Target volume per atom for Mn6SnBi (P-6m2): search over biaxial strain in the (11-20) plane

This search targets a volume per atom of 13.376 Å³, within 0.020 Å³, for Mn6SnBi (P-6m2), varying the biaxial strain in the (11-20) plane. All runs use PET-OMat-S in UPET. Runs can be performed at -3, -2, -1 and 0 %, and at no other setting.

A first calculation at 0 % gives 13.831 Å³.

It is known that stretching a crystal usually gives it more volume. As the value was too high, the search moved to −2 %, and the result was 13.497 Å³.

A straight line through the last two runs reaches the target at about −2.7 %. The nearest available setting is −3 %, which gives 13.386 Å³.

The result agrees with the target of 13.376 Å³ within the tolerance, so no further runs were made.